At which strain along [1-100] under uniaxial stress does the phonon-limited hole mobility at 300 K along the stress of HfSiC2 (P3m1) reach 80.6 cm²/(V s), within 4.0 cm²/(V s)? This was determined with PBEsol calculations in Quantum ESPRESSO. Mobilities combine HSE06 bands (VASP) with GGA electron–phonon couplings (Quantum ESPRESSO). Runs are restricted to -2.4, -1.6, -0.8 and 0 %.

The first run, at 0 %, gives 33.6 cm²/(V s). Here the opening run sat at a limit of the range and came out too low. The search therefore turns to the remaining side, where −1.6 % gives 79.8 cm²/(V s). Since this is within the tolerance, no further runs are needed, and the search is complete after two runs.